At which biaxial strain in the (0001) plane does the mean nearest-neighbour distance of ZnS (P3m1) come to 2.2859 Å, within 0.0020 Å? This question is addressed by PET-OMAD-S+D3(BJ) calculations performed with UPET 0.3.1. Runs are available exclusively at -3, -2, -1 and 0 %, and no intermediate settings were examined.

The search begins at 0 %, where the value is 2.2974 Å. The result to date is too high. It is established that stretching a crystal usually moves its atoms apart, so the search continues with -2 %, for which a value of 2.2756 Å is obtained. The last two runs, joined by a straight line, indicate a setting of about -1.1 %. The nearest available choice is -1 %, returning 2.2861 Å. Agreement with 2.2859 Å is thus achieved within the tolerance, concluding the search after three runs.